This search aimed to find the share of P replaced by Sb that brings the mean nearest-neighbour distance of AlGaAsP (R3m) to 2.380 Å, within 0.006 Å. All runs used LDA in SIESTA. Only the settings 0, 33.3, 66.7 and 100 % were available for the runs.

Starting at 66.7 %, we obtained 2.442 Å.

Because the value was too high and one run gave no direction, we made a second run at 0 %. It came out at 2.379 Å. The value was within the tolerance, so we stopped after two runs.